Tuning the volume per atom of GaCuO2 (R-3m) through the pressure

Using PBEsol in the unnamed code, we look for the pressure that brings the volume per atom of GaCuO2 (R-3m) to 10.633 Å³, within 0.030 Å³. What we have to work with is a fixed set of settings, namely 0, 2.5, 5, 7.5 and 10 GPa.

Our opening run at 0 GPa yields 10.895 Å³. The value so far is too high, and since pressure lowers the volume per atom, the next setting to try is 5 GPa, which gives 10.577 Å³. Now we know the target sits between 0 GPa and 5 GPa, so we try 2.5 GPa, which lies between them, and get 10.730 Å³. Here the search ends without a setting that works. The target of 10.633 Å³ lies between the results for 2.5 GPa and 5 GPa, which are neighbours among the available settings, but neither result is within the tolerance. The closer of the two is 5 GPa, with 10.577 Å³, and a straight line between the two results would reach the target at about 4.1 GPa.